We are looking among 13 crystals of space group Pm-3m for one with a mean nearest-neighbour distance of 2.45 Å, to within 0.03 Å. Each candidate is calculated separately with PET-MAD-S 1.6 in UPET 0.3.1.

The table below lists the mean atomic mass of each candidate, which is already known.

```
candidate	mean atomic mass (u)
Sc3TiN4	29.85
Sr3SnO	79.51
Mg8Si3Ge	29.28
Na3BrO	32.97
Mg3AsH3	21.55
Sn3PbSe4	109.90
Sc3ZrN4	35.27
CdPb3S4	107.78
Sc3HfN4	46.17
Ba3PbO	127.04
Lu4Bi3P	169.72
Na4Br3Cl	45.89
CaMg3S4	30.15
```

A useful guide for crystals of space group Pm-3m: in earlier results, a higher mean atomic mass mostly came with a larger mean nearest-neighbour distance. We choose candidates with this in mind. We start with CaMg3S4, which gives 2.67 Å. The result is above the target. We move to a lower mean atomic mass and pick Mg3AsH3 (21.55 u), which gives 2.47 Å. This is close enough to the target of 2.45 Å, and the search ends with this crystal after two runs.